## Worked example: choosing from crystals of space group P4mm by formation energy

Here we search 9 crystals of space group P4mm for a formation energy of -0.5511 eV/atom, allowing 0.1000 eV/atom either way. Every calculation is a MACE-MPA-0 run in MACE, made for one candidate before moving on.

Earlier calculations have provided the mean nearest-neighbour distance for every candidate. These are collected in the following table.

| candidate | mean nearest-neighbour distance (Å) |
|---|---|
| CdCu2SnO4 | 2.040 |
| In4Ag3Sn | 3.083 |
| Ag3Ir3Sb2 | 2.808 |
| NiPdGe2 | 2.477 |
| SrZrO3 | 2.190 |
| AlGaAu | 2.583 |
| Ta3NbO10 | 1.917 |
| Al2NiCu2Ag | 2.545 |
| LiLaZn4Ge4 | 2.642 |

Among crystals of space group P4mm, a larger mean nearest-neighbour distance has mostly gone with a higher formation energy in earlier results, and this guides which candidate to try. Take Al2NiCu2Ag first. Its calculated formation energy is -0.2367 eV/atom. That is too high, so we turn to a crystal with a smaller mean nearest-neighbour distance: SrZrO3, whose mean nearest-neighbour distance is 2.190 Å. It gives -3.3577 eV/atom. A straight line through the last two results puts the target at a mean nearest-neighbour distance of about 2.509 Å. Of the candidates left, NiPdGe2 (2.477 Å) comes nearest, and it gives -0.2521 eV/atom. The search closes without a result. Both the rule used to choose candidates and the values computed so far point to a mean nearest-neighbour distance in the interval from 2.190 Å to 2.477 Å, and no candidate left untested lies in it. Of the crystals examined, NiPdGe2 came closest, at -0.2521 eV/atom.